Selection of a crystal with a given formation energy from crystals of three elements

For 13 crystals of three elements, the formation energy is computed one by one with SevenNet-l3i5 using SevenNet 0.13.0, until a value of -1.14 eV/atom within 0.07 eV/atom is found.

Each candidate is listed with its mean atomic mass, which is known beforehand.

```
candidate,mean atomic mass (u)
V6FeAu (Pm-3),69.81
VFe3N (Pm-3m),46.50
CuAuSn2 (Pnnm),124.48
La2CuO4 (I4/mmm),57.91
Zn5HgTe6 (P3m1),107.76
Sc3InN (Pm-3m),52.74
YAlN2 (I4_1/amd),35.98
NaEuCd2 (P4/mmm),99.94
CuPtW2 (Pmm2),156.58
Ga3SbN2 (P6_3mc),59.82
Ta3Si2Ge4 (C2),98.84
Zn3SiO5 (P4/nmm),33.80
Mg3CdS4 (P-6m2),39.20
```

In earlier results for crystals of three elements, the mean atomic mass and the formation energy mostly rise together: a higher mean atomic mass is accompanied by a higher formation energy. The choice of candidates follows this trend.

The search is begun with V6FeAu, for which -0.08 eV/atom is obtained. Since the result is too high, a lower mean atomic mass is required. The candidate Zn3SiO5 (33.80 u) gives -1.80 eV/atom. By a straight line through the last two points, the target lies near a mean atomic mass of 47.62 u. VFe3N, with 46.50 u, comes closest and gives -0.18 eV/atom. A straight line through the last two results puts the target at a mean atomic mass of about 38.97 u. Of the candidates left, Mg3CdS4 comes nearest, at 39.20 u. It gives -1.17 eV/atom. This crystal is accordingly taken as the one that was looked for, and no further crystals are examined.